**Search among niobium-doped crystals that contain oxygen for a target change in volume per atom**

Which of 14 niobium-doped crystals that contain oxygen has a change in volume per atom of 2.23 %, within 0.10 %? The change in volume per atom is calculated with PET-OMat-S in UPET 0.3.1, one candidate at a time. Earlier calculations already give the distance to the site's neighbours of every candidate. Listed below.

| candidate | crystal structure | defect | mean distance to neighbours (Å) |
|---|---|---|---|
| ZrHf3O8 | Amm2 | Nb-doped, cell of 24 atoms | 2.0350 |
| ZrTiO4 | C2/m | Nb-doped, cell of 36 atoms | 1.9891 |
| MgTa2O6 | P4_2/mnm | Nb-doped, cell of 36 atoms | 2.0162 |
| Zr3TiO8 | P-43m | Nb-doped, cell of 48 atoms | 1.9132 |
| Hf2WMoO10 | Cm | Nb-doped, cell of 28 atoms | 2.0359 |
| ZrSiO4 | I4_1/a | Nb-doped, cell of 24 atoms | 2.1997 |
| LiSn2SbO6 | R3 | Nb-doped, cell of 30 atoms | 2.0522 |
| Ba2ZrHfO6 | P4/mmm | Nb-doped, cell of 40 atoms | 2.0532 |
| ZrHfGe2O8 | I-4 | Nb-doped, cell of 24 atoms | 1.9186 |
| PbO2 | Pa-3 | Nb-doped, cell of 48 atoms | 2.0456 |
| Li2HfMoO6 | R3 | Nb-doped, cell of 40 atoms | 2.0145 |
| InGaZnO4 | R3m | Nb-doped, cell of 28 atoms | 1.9811 |
| ZrHfTi2O8 | Pm | Nb-doped, cell of 24 atoms | 1.9769 |
| ZrO2 | P4_2/nmc | Nb-doped, cell of 24 atoms | 2.0010 |

Earlier results for niobium-doped crystals that contain oxygen show that those with a larger distance to the site's neighbours mostly have a smaller change in volume per atom. Used this to choose the next candidate.

First candidate: Nb-doped Li2HfMoO6, change in volume per atom 1.53 %. The value is too low, so the next pick has a smaller distance to the site's neighbours. Nb-doped ZrTiO4, with 1.9891 Å, gives 1.34 %. The result for Nb-doped ZrTiO4 moved away from the target, against the rule of thumb, so distance to the site's neighbours is not all that counts. Carrying on. Going to a smaller distance to the site's neighbours because the value is too low: Nb-doped ZrHfTi2O8, distance to the site's neighbours 1.9769 Å, result 2.18 %. This is the crystal sought (target 2.23 %). Search stopped after three runs.